# Adjusting the pressure until ZnSnO2 (P2_1/m) has the wanted lattice parameter b

At what pressure does ZnSnO2 (P2_1/m) reach a lattice parameter b of 3.3090 Å, to within 0.0200 Å? I run rev-vdW-DF2 calculations in VASP 6.6.1 to answer that. The available runs cover 0, 5, 10 and 15 GPa, with nothing in between.

I start at 0 GPa and get 3.4889 Å. So far the value comes out too high. I choose 10 GPa next because pressure usually shortens the lattice parameters, and it gives 3.2674 Å. The target lies between the results at 0 GPa and 10 GPa, so I try 5 GPa, which lies between them. It gives 3.3498 Å. Although 3.3090 Å falls between the results for the neighbouring settings 5 GPa and 10 GPa, neither of them comes within the tolerance, so the search ends without a match. Of the two, 5 GPa comes closest with 3.3498 Å, and interpolating linearly between them puts the target near 7.5 GPa.